### Finding the strain along the line at right angles to a shortest lattice vector under uniaxial stress that gives ReWSeS3 (single layer) the mean nearest-neighbour distance we want

So, for ReWSeS3 (single layer): which strain along the line at right angles to a shortest lattice vector under uniaxial stress brings its mean nearest-neighbour distance to 2.4215 Å, to within 0.0007 Å? We'll work it out with MACE-MPA-0, using MACE. Keep in mind that the choices are -3, -1.5, 0, +1.5 and +3 %. We can't do a run at any other setting.

The first run, at 0 %, gives 2.4139 Å.

The value so far is too low, and we know that stretching a crystal usually moves its atoms apart. That points us to +3 %, which gives 2.4212 Å.

That lands inside the tolerance around the target of 2.4215 Å, so we stop.